## Finding a crystal with a chosen electron affinity among films with (11-20) faces

Among 10 films with (11-20) faces, we look for one with an electron affinity of 2.0 eV within 0.1 eV, calculating the electron affinity with r2SCAN in the unnamed plane-wave code for one candidate at a time. The crystal structures come from an earlier relaxation with PBEsol.

The following table shows the band gap of each candidate, taken from earlier calculations.

| candidate | crystal structure | film | band gap (eV) |
|---|---|---|---|
| YAlO3(11-20) | R-3c | 5.3 Å | 4.66 |
| SrZn2Sb2(11-20) | P-3m1 | 9.0 Å | 1.00 |
| CdSnO3(11-20) | R-3 | 8.2 Å | 1.71 |
| Al2InAsP2(11-20) | P3m1 | 4.0 Å | 2.31 |
| ZnS(11-20) | P6_3mc | 7.6 Å | 3.23 |
| AlGa2BAs4(11-20) | P3m1 | 9.6 Å | 1.13 |
| Ga2SbAs(11-20) | R3m | 6.3 Å | 0.27 |
| MgGaInO4(11-20) | R3m | 8.4 Å | 2.35 |
| Al3Ga2SbAs4(11-20) | R3m | 8.1 Å | 1.17 |
| LaCoO3(11-20) | R-3c | 8.1 Å | 0.34 |

Earlier results establish a rule that holds for films with (11-20) faces: as the band gap rises, the electron affinity mostly falls. This rule steers the search.

1. For the first candidate, SrZn2Sb2(11-20), the calculation yields 2.9 eV.
2. The value exceeds the target, so we move to Al2InAsP2(11-20), whose band gap of 2.31 eV is larger. It gives 3.6 eV.
3. The result for Al2InAsP2(11-20) moves away from the target, against the rule of thumb, so the band gap does not decide the matter on its own. We continue with YAlO3(11-20), whose band gap is larger at 4.66 eV, because the last result is too high. This yields 2.0 eV.

With this value within the tolerance, the search has found its crystal after three runs.